The task is to find which of 12 crystals of space group Pm that contain germanium has a minimum optical phonon frequency of 31 cm⁻¹, within 3 cm⁻¹. We calculate the minimum optical phonon frequency one candidate at a time with MACE-MPA-0 in MACE.

The mean atomic mass is known beforehand for each candidate:

| candidate | mean atomic mass (u) |
|---|---|
| Si5Ge5Pb2 | 76 |
| Pt8Si7Ge | 114 |
| Si5Ge5C2 | 44 |
| CoPd2PtGe4 | 95 |
| Y2SiGeO7 | 36 |
| NiPt7Si5Ge3 | 111 |
| Ni7IrSi6Ge2 | 57 |
| V5Ni4Pt4Ge3 | 93 |
| Ni3RuSiGe3 | 65 |
| Pt4Si3Ge | 117 |
| HfNb3Si3Ge | 77 |
| CoPt3SiGe3 | 111 |

Among crystals of space group Pm that contain germanium, those with a higher mean atomic mass mostly have a lower minimum optical phonon frequency, according to earlier results. We use this to choose the next candidate.

The search begins with CoPd2PtGe4. Its minimum optical phonon frequency comes out at 75 cm⁻¹. To bring the value down, we pick a crystal with a higher mean atomic mass, Pt4Si3Ge at 117 u. It gives 22 cm⁻¹. The straight line through the two latest results hits the target near a mean atomic mass of 113 u. Pt8Si7Ge, at 114 u, is the nearest remaining choice and returns 19 cm⁻¹. The result for Pt8Si7Ge moves away from the target, against the rule of thumb, so mean atomic mass is not the only factor. The search continues. To raise the value, we pick a crystal with a lower mean atomic mass, NiPt7Si5Ge3 at 111 u. It gives 31 cm⁻¹. This crystal satisfies the target of 31 cm⁻¹ within the tolerance, and the search closes after four runs.